Searching crystals that contain sulfur for a target density

Among 10 crystals that contain sulfur, one with a density of 5.348 g/cm³ (tolerance 0.200 g/cm³) is wanted. Candidates are calculated singly with PET-OMAD-S in UPET.

For all candidates, the mean atomic mass is known in advance:

```
candidate,mean atomic mass (u)
Sn3TeSe3S2 (R3),87
Hf3AsPS3 (P-6),92
Mg4ZnHgSe2S4 (Cm),54
Tl3AsS3 (R3m),112
Zn2GaCuS4 (I-42m),49
ZnBeS2 (P-4m2),35
Hg4TeSe2S (P3m1),140
Na6Sn2S7 (C2/c),40
Cd4HgS5 (P6_3mc),81
Zn4Te2SeS (P3m1),78
```

For crystals that contain sulfur, earlier results link a higher mean atomic mass to a higher density in most cases. This trend guides which candidate is tried next.

1. First, Na6Sn2S7 is calculated, giving a density of 2.722 g/cm³.
2. Below the target, so the search turns to a higher mean atomic mass. Sn3TeSe3S2, at 87 u, yields 5.584 g/cm³.
3. A straight line through the last two results puts the target at a mean atomic mass of about 83 u. Of the remaining candidates, Cd4HgS5 comes nearest (81 u) and gives 5.414 g/cm³.

This is the crystal the search was looking for.